## Screening crystals of space group Pm by formation energy

Target: formation energy of -0.6893 eV/atom, tolerance 0.0500 eV/atom, among 9 crystals of space group Pm. Formation energy is computed per candidate, using LDA in CP2K.

For each candidate, volume per atom is already known from earlier calculations:

```
candidate	volume per atom (Å³)
Mg2ZnAl2Si3N8	10.30
BiSb3Te6	32.40
Ge11Sn5	25.22
AlGa2InSb4	29.31
ZrSi2GeSn2N8	13.18
AlGa5Sb6	27.88
Al2GaInSb2As2	26.40
Zn2CdHgS4	21.47
BiSbAsPO8	13.56
```

Guide for the selection: in earlier results for crystals of space group Pm, volumes per atom and formation energies mostly rise together. First candidate: ZrSi2GeSn2N8. Formation energy: -0.7803 eV/atom. The result is below target, so BiSbAsPO8, with a larger volume per atom of 13.56 Å³, is next. It gives -1.6928 eV/atom. BiSbAsPO8 moves away from the target despite its volume per atom. The rule of thumb is only rough. Result too low. Next candidate Al2GaInSb2As2, volume per atom 26.40 Å³, larger than before. Result -0.2382 eV/atom. Line through the last two results: volume per atom ≈ 22.42 Å³. Nearest candidate left is Zn2CdHgS4 at 21.47 Å³. It gives -0.6721 eV/atom. This crystal is the one the search was looking for.